To find the pressure giving CuO (P6_3/mmc) a lattice parameter c of 16.79 Å (tolerance 0.04 Å), a series of PBE+D3(BJ) calculations was carried out in VASP 6.6.1. Results can only be obtained for 0, 0.5, 1 and 2 GPa.

Starting at 2 GPa, the result is 16.27 Å.
At this stage the result is too low. It is known that pressure usually shortens the lattice parameters, so the search moved to 1 GPa, which gave 16.59 Å.
The last two runs, joined by a straight line, reach the target at approximately 0.38 GPa. The next run is therefore at 0.5 GPa, which gives 16.78 Å.
That is close enough to the target of 16.79 Å, and the search stops after three runs.